The aim was to find the strain along [010] under uniaxial stress at which the transverse strain of TiTa2NbC4 (P2/m) reached 0.42 %, within 0.04 %. Calculations with MACE-MPA-0 in MACE 0.3.16 were used to answer this. Only the settings -1.6, -0.8, +0.8 and +1.6 % were available for the runs.

The first run, at −0.8 %, gave 0.21 %. At this point the result was too low. It is known that a crystal that is stretched in one direction usually shrinks across it. The search therefore moved to −1.6 %, which gave 0.42 %. This met the tolerance, and no further runs were needed. In total, two runs were made.